### A crystal with the wanted shear modulus among crystals that contain platinum

Among 12 crystals that contain platinum, I looked for one with a shear modulus of 42.0 GPa, within 2.0 GPa, calculating one at a time with SevenNet-l3i5 in SevenNet 0.13.0.

The table below collects the volume per atom of the candidates from earlier calculations.

```
candidate	volume per atom (Å³)
PtSn3Se2S6 (C2)	24.175
Ni2PdPtIr4Si8 (Cm)	14.178
Nb6InPt (P-4m2)	18.249
Fe2PdPt5 (Fmmm)	14.817
CdPtPb (P-43m)	24.823
FePd2Pt (Fmmm)	14.561
In2AuPtGe2 (R-3m)	22.212
Al5CuPt (Cm)	15.286
MnFeNi9Pt (P4mm)	11.361
CoNiPt (P3m1)	13.041
PtIr2RuSi4 (Pm)	14.359
FeNiPt2 (Pmmm)	13.627
```

Among crystals that contain platinum, a larger volume per atom has mostly gone with a lower shear modulus in earlier results. That steered which candidate I picked next. Starting with FePd2Pt, I got a shear modulus of 49.8 GPa. That is too high, so the next candidate needed a larger volume per atom: Al5CuPt, with 15.286 Å³. It gave 30.7 GPa. Too low, so I picked Fe2PdPt5, whose volume per atom of 14.817 Å³ is smaller. Its result was 43.2 GPa. This one fits, and the search ended after three runs.